We are looking for a crystal among 14 crystals of space group Cm that contain phosphorus whose volume per atom is 20.99 Å³, to within 0.60 Å³. Each candidate is calculated with PET-OMat-S in UPET, one after the other. To guide the choice, the table gives the mean atomic mass of every candidate, which we already have.

\begin{tabular}{lr}
\hline
candidate & mean atomic mass (u) \\
\hline
Al3Ga2InAs2P4 & 51 \\
In4As2PN & 82 \\
InB4P5 & 31 \\
AlGa3AsP3 & 50 \\
Al6AsP5 & 33 \\
Al5In3Sb4As2P2 & 74 \\
Cs4Sb3As2P & 108 \\
Ga3As2P & 65 \\
Al2AsP & 40 \\
AlB4P5 & 23 \\
Al3GaIn2P6 & 47 \\
Al2InAs2P & 58 \\
Ga4In2As3P3 & 69 \\
GaB4P5 & 27 \\
\hline
\end{tabular}

Among crystals of space group Cm that contain phosphorus, a higher mean atomic mass has mostly gone together with a larger volume per atom in earlier results. That trend helps decide which candidate to try next. We started with Al3GaIn2P6, which gives 22.61 Å³. Too high. We therefore moved to a lower mean atomic mass and took Al2AsP, with 40 u. It yields 22.16 Å³. The result is above the target, which points to a crystal with a lower mean atomic mass. Next is Al6AsP5 (33 u), giving 21.29 Å³. This crystal meets the target within the tolerance, so no further candidates were needed after three runs.